The aim is to find the share of Ca replaced by Cd at which the density of CaF2 (fluorite) reaches 4.046 g/cm³, within 0.200 g/cm³. This is determined with r2SCAN calculations in VASP. Runs are available at 0, 25, 50, 75 and 100 % and at no intermediate or further settings.

The run at 50 % is the first and gives 4.742 g/cm³. Too high a value was obtained. With only one run the direction is unknown, so a second one is done at 25 %. It gives 3.966 g/cm³. This is within the tolerance, so the search ends after two runs. Interpolated between the calculated points, the setting for exactly 4.046 g/cm³ is about 27.6 %.